**Finding the biaxial strain in the (100) plane that gives CF4 (C2/c) a chosen effective electron mass**

This section finds the biaxial strain in the (100) plane at which CF4 (C2/c) has an effective electron mass of 0.994 mₑ, within 0.010 mₑ. The runs use LDA in GPAW. All structures had first been relaxed with HSE06+D3. Runs are available only at -3, -2, -1 and 0 %.

At −2 %, the first run gives 1.068 mₑ. This is too high. One run does not show which way to go. So a second run is made at −1 %. It gives 1.151 mₑ. A straight line through the last two points crosses the target at about −2.9 %. The run at −3 %, the nearest setting, gives 0.998 mₑ. This lies close enough to the target of 0.994 mₑ. The search stops after three runs.